A search was made for the share of Te replaced by S that brought the mean nearest-neighbour distance of WMo3Te8 (Pm) to 2.67 Å, within 0.02 Å, using calculations with PBE+D3(BJ) in VASP. Runs were possible only at the following settings: 0, 12.5, 87.5 and 100 %.

A first calculation was carried out at 0 % and gave 2.73 Å.

Because the opening run sat at an extreme of the range and its result exceeded the target, the search continued from the one side left open. Setting 87.5 % was tried next and yielded 2.43 Å.

From a linear estimate based on the last two runs, the target was expected at about 18 %. The next run, at 12.5 %, gave 2.67 Å.

As this was within the tolerance, the search stopped at that point.

All runs from the preceding account are collected in the table below, in chronological order.

```
share replaced (%),mean nearest-neighbour distance (Å)
0,2.73
87.5,2.43
12.5,2.67
```